Pressure required for a target mean nearest-neighbour distance in Sc2AlIn3N6 (Pmm2)

The target is a mean nearest-neighbour distance of 2.1749 Å for Sc2AlIn3N6 (Pmm2), within 0.0010 Å, and the setting to be found is the pressure. All runs use PET-MAD-S 1.6 in UPET 0.3.1. Calculations can be run only at the following settings: 0, 2, 4 and 8 GPa.

The first run, at 0 GPa, gives 2.2006 Å. So far the result is too high. It is known that pressure usually brings the atoms closer together, and this points to 2 GPa as the next setting. That run gives 2.1937 Å.

The straight line through the last two points crosses the target at about 7.4 GPa. Running at 8 GPa, the closest available setting, gives 2.1748 Å. That is within the accepted range of the target, so the search finishes here.

The table below lists every run described above, in the order in which they were carried out.

```
pressure (GPa)  mean nearest-neighbour distance (Å)
0                                            2.2006
2                                            2.1937
8                                            2.1748
```